At what strain along [11-20] under uniaxial stress does Nb4VC2N3 (P-6m2) reach a mean nearest-neighbour distance of 2.176 Å, to within 0.001 Å? Calculations with PBEsol in VASP 6.6.1 answer this. The set of possible runs is fixed: -2.25, -1.5, -0.75 and 0 %.

Starting at 0 %, the result is 2.180 Å. So far the result is too high, and we know that stretching a crystal usually moves its atoms apart. That points to -0.75 % as the next setting. It gives 2.176 Å. That is close enough to the target of 2.176 Å, and the search stops after two runs.